## A target effective electron mass and where to find it among crystals of two elements

We want a crystal with an effective electron mass of 0.313 mₑ, give or take 0.020 mₑ, from a set of 11 crystals of two elements. Each candidate gets its own PBEsol calculation in Quantum ESPRESSO. For reference, the table below gives the minimum direct gap of the candidates, taken from earlier calculations.

```json
[
  {"candidate": "GeSe2", "structure": "P3_121", "minimum direct gap (eV)": 1.08},
  {"candidate": "MgH2", "structure": "Pbcn", "minimum direct gap (eV)": 3.52},
  {"candidate": "BaI2", "structure": "Pnma", "minimum direct gap (eV)": 3.14},
  {"candidate": "SiO2", "structure": "Fd-3m", "minimum direct gap (eV)": 5.49},
  {"candidate": "AlP", "structure": "wurtzite", "minimum direct gap (eV)": 2.31},
  {"candidate": "TiS2", "structure": "I-42d", "minimum direct gap (eV)": 1.74},
  {"candidate": "Na3Sb", "structure": "Fm-3m", "minimum direct gap (eV)": 0.49},
  {"candidate": "CdF2", "structure": "P3_121", "minimum direct gap (eV)": 2.10},
  {"candidate": "Sn3P4", "structure": "P-43m", "minimum direct gap (eV)": 0.76},
  {"candidate": "Ga2O3", "structure": "C2/m", "minimum direct gap (eV)": 2.26},
  {"candidate": "Sb3N5", "structure": "Cmcm", "minimum direct gap (eV)": 0.39}
]
```

For crystals of two elements, the minimum direct gap and the effective electron mass have mostly risen together in earlier results. So we pick candidates with that in mind.

The search opens with MgH2, whose effective electron mass is 0.514 mₑ. That is above the target. A crystal with a smaller minimum direct gap should help, so Ga2O3 (2.26 eV) is next, giving 0.233 mₑ. The linear estimate is a minimum direct gap of about 2.62 eV. AlP, whose minimum direct gap is 2.31 eV, comes nearest and gives 0.318 mₑ. This is the one. No further candidates are needed.